Finding the biaxial strain in the (110) plane that gives SnO2 (rutile) its wanted minimum direct gap

Which biaxial strain in the (110) plane gives SnO2 (rutile) a minimum direct gap of 1.952 eV, within 0.040 eV, is the question here, and calculations with r2SCAN in the unnamed plane-wave code settle it. Only the settings -2, -1, 0, +1 and +2 % enter the calculations, so the answer must come from among them.

We begin at 0 % and obtain 1.768 eV. The first value is too low, but the way up is not yet clear. A run at −2 % gives 2.181 eV. The two most recent runs define a straight line that meets the target at about −0.9 %. The run at −1 %, the nearest available setting, gives 1.974 eV. This meets the target of 1.952 eV within the tolerance, so no further runs are needed.

All of these runs appear in the following table, in the order in which they were carried out.

| strain (%) | minimum direct gap (eV) |
|---|---|
| 0 | 1.768 |
| −2 | 2.181 |
| −1 | 1.974 |